Calculations with PBEsol in VASP 6.6.1 are used to find a pressure for ZrSi2O6 (C222). At that setting, the lattice parameter b should equal 9.84 Å within 0.02 Å. The choice of setting is limited. A run can be made at 0, 2, 4 and 8 GPa only.

The search starts at 0 GPa, which gives 9.92 Å. The current value is too high. We recall that pressure usually shortens the lattice parameters. This points to 4 GPa as the next setting, and the calculation gives 9.73 Å. A linear estimate from the last two results points to about 1.7 GPa. We take the closest setting, 2 GPa, and obtain 9.83 Å. That value falls within the tolerance, and the search stops here.